### Finding the thickness of a film with (001) faces that gives ThS2 (Pnma) a target ionisation energy

This search looks for the thickness of a film with (001) faces at which ThS2 (Pnma) reaches an ionisation energy of 6.816 eV, within 0.050 eV. I ran the calculations with PBEsol in VASP. I can only run calculations at the following settings: 4.3, 8.6, 12.8 and 17.1 Å.

I began with a run at 8.6 Å, which gave 6.706 eV. With the value too low and only one run done, I chose 4.3 Å as a probe. It gave 6.831 eV. The result lies within the tolerance of the target, so no further runs are needed.